Which of these 12 crystals of space group P-6m2 reaches a formation energy of -1.2750 eV/atom within 0.0400 eV/atom? Running them in turn with HSE06 in the unnamed plane-wave code.

Below is the mean nearest-neighbour distance for every candidate, taken from earlier calculations.

```
candidate   mean nearest-neighbour distance (Å)
Sr2NiCuAs2                                 2.67
VRuGe                                      2.52
Ta3MoN4                                    2.20
In7Ag                                      3.27
Ta3WN4                                     2.20
InNi6Sn                                    2.54
LaZnAl                                     2.88
TaRuGe                                     2.59
TaNb7N8                                    2.19
LaAlGa                                     2.80
Nb5C2N3                                    2.22
NbRuGe                                     2.59
```

Earlier results on crystals of space group P-6m2: mean nearest-neighbour distance and formation energy mostly rise together. A larger mean nearest-neighbour distance usually means a higher formation energy. This guides which candidate to try.

Started with Sr2NiCuAs2. Got -0.8890 eV/atom.

The value is too high. With a smaller mean nearest-neighbour distance of 2.22 Å, Nb5C2N3 is next and gives -0.8886 eV/atom.

Nb5C2N3 does not follow the rule. Other factors besides mean nearest-neighbour distance matter. Going on. Over target, so smaller mean nearest-neighbour distance next. Candidate TaNb7N8, mean nearest-neighbour distance 2.19 Å. Result: -1.2606 eV/atom.

TaNb7N8 meets the target with -1.2606 eV/atom. Done after three runs.